### The strain normal to the plane of B2SbAs (P-4m2) as a function of biaxial strain in the (001) plane, and where it meets the target

We want to find the biaxial strain in the (001) plane at which B2SbAs (P-4m2) has a strain normal to the plane of 1.31 %, within 0.20 %. The runs are done with MACE-MPA-0+D3(BJ), using MACE 0.3.16. We should keep in mind that runs can only be made at the following settings: -2, -1, +1 and +2 %.

The first calculation is done at +2 %. It gives −2.29 %.
The value so far is too low. Since a crystal that is stretched in a plane usually gets thinner across it, the next setting should lie on the side this indicates, and so we take +1 %, which gives −1.15 %.
A linear estimate from the last two runs puts the target at roughly −1.2 %. The nearest setting is −1 %, which gives 1.22 %.
This is within the tolerance, and the search is complete after three runs.